Looking for the biaxial strain in the (0001) plane that gives Si7C3 (R3m) a strain normal to the plane of 0.754 % (within 0.070 %). Using MEAM in LAMMPS. The available settings are -1.5, -0.75, +0.75 and +1.5 %. Nothing in between can be run.

Initial setting -0.75 %. Got 0.356 %. The result is too low. From physics, a crystal that is stretched in a plane usually gets thinner across it. So the search goes to -1.5 %. It gives 0.708 %. That is within the tolerance. We stop here.